The question was which of 12 crystals of space group P3m1 had a band gap of 1.8 eV, within 0.1 eV. The band gap was calculated with HSE06+D3(BJ)-ATM in the unnamed code, one candidate at a time. The crystal structures had been relaxed beforehand with PBEsol. Before the search, the mean atomic mass of every candidate was available. These values are listed in the table that follows.

| candidate | mean atomic mass (u) |
|---|---|
| MgZnCdO3 | 41.7 |
| Cd6TeSeS4 | 84.1 |
| AlB5N6 | 13.8 |
| Al2Ga3InN6 | 38.5 |
| AlIn5N6 | 57.1 |
| MgZn2Cd3O6 | 49.0 |
| Cd5HgSe6 | 103.0 |
| Al2Ga3SbN6 | 39.1 |
| MgSnN2 | 42.8 |
| AlGa5N6 | 38.3 |
| TaGaN2 | 69.7 |
| Mg6TeSeS4 | 40.1 |

In choosing among the candidates, use was made of earlier results for crystals of space group P3m1: those with a higher mean atomic mass had mostly shown a smaller band gap.

1. For AlGa5N6, the first candidate, the band gap was 3.4 eV.
2. Since the result was too high, the search moved to TaGaN2, a crystal with a higher mean atomic mass of 69.7 u. Its value was 0.0 eV.
3. A linear estimate from the last two results placed the target near a mean atomic mass of 53.1 u. The closest remaining candidate was AlIn5N6, with 57.1 u, which gave 1.0 eV.
4. A straight line through the last two results put the target at a mean atomic mass of about 47.0 u. Of the candidates left, MgZn2Cd3O6 came nearest, at 49.0 u, and it gave 1.8 eV.

The crystal examined last was accordingly the one being looked for.